For YTaNbAlO8 (P2), we search for the strain along [010] under uniaxial stress that gives a volume per atom of 11.45 Å³ within 0.01 Å³. The runs use PBEsol in SIESTA 5.4.2. Calculations are available only at -1, 0, +1 and +2 %.

We start at 0 %. This gives 11.39 Å³. The current result is too low. It is known that stretching a crystal usually gives it more volume. The search therefore moves to +2 %, which gives 11.49 Å³. Drawing a straight line through the last two results points to about +1.2 %. At the nearest setting, +1 %, the result is 11.45 Å³. The tolerance is met, and the search ends here.

A full list of the runs, in order, is given below.

| strain (%) | volume per atom (Å³) |
|---|---|
| 0 | 11.39 |
| 2 | 11.49 |
| 1 | 11.45 |